The task is to find the pressure at which AlSb (zinc blende) has a maximum zone-centre phonon frequency without LO shift of 331.66 cm⁻¹, to within 1.00 cm⁻¹. The calculations use PET-OMat-S in UPET. The data set covers the settings 0, 1.5, 3 and 4.5 GPa and no others.

At 0 GPa, the starting point, the result is 304.47 cm⁻¹.

Run one used an extreme setting and fell short of the target. With only one direction left to try, 3 GPa came next and gave 323.94 cm⁻¹.

Drawing a straight line through the last two points gives about 4.2 GPa for the target. The nearest setting we can use is 4.5 GPa. It gives 332.23 cm⁻¹.

That result is close enough to the target of 331.66 cm⁻¹, and no further runs are needed.